Suppose we want a crystal with a density of 5.675 g/cm³, give or take 0.100 g/cm³, among 10 crystals of space group R-3m that contain oxygen. We calculate the density of the candidates one by one with r2SCAN, using VASP 6.6.1. For each candidate we already know the mean atomic mass, as the following table shows.

| candidate | mean atomic mass (u) |
|---|---|
| KScO2 | 29 |
| KLaO2 | 53 |
| MgCd4O5 | 55 |
| MgO | 20 |
| AlInO2 | 43 |
| NaTiO2 | 26 |
| Cs2CdSe2O6 | 57 |
| Sr3Mn2O8 | 39 |
| LaZnPO | 63 |
| KYO2 | 40 |

A useful guide here comes from earlier results for crystals of space group R-3m that contain oxygen. In these, a higher mean atomic mass is mostly found together with a higher density, and we chose candidates accordingly.

The calculation for KLaO2, the first candidate, gives 4.696 g/cm³.

That lies below the target, so we move to LaZnPO, which has a higher mean atomic mass of 63 u. The calculation gives 5.653 g/cm³.

This is the crystal we were looking for, so the search ends here after two runs.